## Screening crystals that contain germanium for a crystal with a given effective electron mass

The task is to pick, from 9 crystals that contain germanium, a crystal with an effective electron mass of 0.21 mₑ within 0.01 mₑ. We calculate the effective electron mass with PBE+D3 in CP2K 2026.2, one candidate at a time. Earlier calculations provide the band gap of each candidate, and we list these values here.

| candidate | band gap (eV) |
|---|---|
| BaGeO3 (R32) | 0.62 |
| ZnGeN2 (Pna2_1) | 1.73 |
| SiGe2SnO8 (Pmmm) | 0.99 |
| Si2GeSnO8 (P2/m) | 2.03 |
| CsGeI3 (cubic perovskite) | 0.37 |
| MgGeO3 (Pnma) | 2.54 |
| Cs2GeSnBr4Cl2 (Pmmm) | 0.38 |
| CaGaGeH (P3m1) | 0.44 |
| GeO2 (Fddd) | 3.03 |

Earlier results for crystals that contain germanium show that those with a larger band gap mostly have a larger effective electron mass. This guides the choice of the next candidate.

We begin with Cs2GeSnBr4Cl2, which gives 0.18 mₑ. Since the result is too low, we move to BaGeO3, whose band gap of 0.62 eV is larger. Its result is 0.37 mₑ. The last two results, taken along a straight line, point to a band gap of about 0.42 eV. Among those left, CaGaGeH with 0.44 eV is nearest, and it gives 0.21 mₑ. This is the crystal we wanted, and the search ended after three runs.